Determination of the biaxial strain in the (001) plane at which ZrHfGe2O8 (I-4m2) reaches a target maximum zone-centre phonon frequency without LO shift

Objective: find the biaxial strain in the (001) plane at which the maximum zone-centre phonon frequency without LO shift of ZrHfGe2O8 (I-4m2) reaches 913.6 cm⁻¹ within 4.0 cm⁻¹. Each run is a PBEsol calculation in VASP. Runs are available only at the following settings: -4.5, -3, -1.5 and 0 %.

The first run is made at 0 % and gives 888.4 cm⁻¹.

First run: boundary setting, value too low. Consequently only one direction is open. The next run, with −3 %, returns 943.6 cm⁻¹.

The last two results, joined by a straight line, put the target near −1.4 %. The run is made at −1.5 %, the closest available setting, and gives 914.9 cm⁻¹.

This value lies within the tolerance around the target of 913.6 cm⁻¹, so the search stops here.

All runs described above are listed below in order of execution.

| strain (%) | max. phonon at Γ, no LO shift (cm⁻¹) |
|---|---|
| 0 | 888.4 |
| −3 | 943.6 |
| −1.5 | 914.9 |